**Search over biaxial strain in the (110) plane for a target minimum direct gap in GaInTe2 (I4/mcm)**

Using VASP 6.6.1 with LAK, we locate the biaxial strain in the (110) plane at which GaInTe2 (I4/mcm) reaches a minimum direct gap of 0.322 eV to within 0.008 eV. Before computing these values, we optimize the structures with r2SCAN. The available settings are limited to -1, 0, +1 and +2 %.

A first run at 0 % gives a value of 0.206 eV. Since one run alone does not reveal the direction and the value is too low, we try -1 % next and obtain 0.157 eV.

A straight line through the last two runs reaches the target at about +2.4 %. The nearest available setting is +2 %, which gives 0.321 eV. The result meets the target of 0.322 eV within the tolerance, so the search stops after three runs.